We run GPAW with PBEsol on PdPtSi2 (Pmc2_1) and change the strain along [001] under uniaxial stress until the uniaxial stress lands on 2.00 GPa, within 0.40 GPa. The settings we can actually compute are -2, -1, +1 and +2 %, and that is the full list.

Our first try is at −2 %, and it comes out at −4.16 GPa. Right now we are too low. Here the physics helps: more stretching needs more tensile stress. That points us to −1 %, which gives −2.03 GPa. Fitting a straight line to the last two results, we land at roughly +0.9 %. The closest setting is +1 %, and there we get 1.91 GPa. The run at +1 % gives 1.91 GPa, and that meets the target.